## Searching crystals with the zinc-blende structure for a given bulk modulus

The task is to find, among 14 crystals with the zinc-blende structure, a crystal whose bulk modulus is 121 GPa to within 5 GPa. I run rev-vdW-DF2 calculations in CP2K for one candidate after another. Earlier calculations give the mean nearest-neighbour distance of each candidate, listed in the table below.

| candidate | mean nearest-neighbour distance (Å) |
|---|---|
| GeSn | 2.7008 |
| BAs | 2.0828 |
| LiCl | 2.3737 |
| InAs | 2.6801 |
| BN | 1.5694 |
| SnC | 2.2135 |
| GaN | 1.9718 |
| ZnSe | 2.4815 |
| AlSb | 2.6971 |
| ZnTe | 2.6768 |
| CuCl | 2.3353 |
| SiSn | 2.6339 |
| InN | 2.1906 |
| GaAs | 2.4916 |

Within crystals with the zinc-blende structure, the earlier data show that a larger mean nearest-neighbour distance usually means a lower bulk modulus. This guides which crystal I look at next. I start with InAs, whose bulk modulus comes out as 49 GPa. Since the value is too low, I choose a crystal with a smaller mean nearest-neighbour distance, namely LiCl at 2.3737 Å. Its result is 24 GPa. I expected LiCl to come closer, but its result moved away from the target. The mean nearest-neighbour distance is clearly not all that counts, so I continue. Since the value is too low, I choose a crystal with a smaller mean nearest-neighbour distance, namely BAs at 2.0828 Å. Its result is 130 GPa. From the last two results, a straight line suggests a mean nearest-neighbour distance near 2.1075 Å. I take InN, the nearest of those left at 2.1906 Å, and obtain 123 GPa. With this crystal I have found the one with 121 GPa, after four runs in all.